We seek the biaxial strain in the (001) plane at which HfSn3O8 (Cmmm) has a density of 7.289 g/cm³, within 0.007 g/cm³. The answer comes from PBE calculations in CP2K 2026.2. Only the settings -1.5, -1, -0.5 and 0 % are available for runs.

At 0 %, the first run yields 7.188 g/cm³.

The current result is too low. Because stretching a crystal usually lowers its density, the search turned to −1 %, which gave 7.284 g/cm³. This matches the target within the tolerance, so the search ends after two runs.